We wish to identify which of 10 crystals of space group Cm comes within 4 GPa of a Young's modulus of 114 GPa. Each candidate is calculated separately in UPET with PET-OMat-S+D3(BJ). The following table gives the mean nearest-neighbour distance for every candidate. These values were obtained in earlier calculations.

| candidate | mean nearest-neighbour distance (Å) |
|---|---|
| Bi3Sb3Te5Se4 | 2.94 |
| Al2Ga5InAs8 | 2.47 |
| MgPbBr2Cl2 | 2.65 |
| MgHgBr2Cl2 | 2.61 |
| Al2Ga5InP8 | 2.37 |
| Ga3InS4 | 2.37 |
| Al2Ga5InSb8 | 2.67 |
| In8Te2Se3S3 | 2.64 |
| InBi2SbS6 | 2.58 |
| AlGa5As2P4 | 2.37 |

Earlier results for crystals of space group Cm show that those with a larger mean nearest-neighbour distance mostly have a lower Young's modulus. We use this trend to guide our choice.

1. We begin with InBi2SbS6. Its Young's modulus comes out as 43 GPa.
2. We are below the target, so we look for a smaller mean nearest-neighbour distance. The choice falls on Al2Ga5InP8, with 2.37 Å, which gives 114 GPa.

This is the crystal we were looking for, and the search ends here after two runs.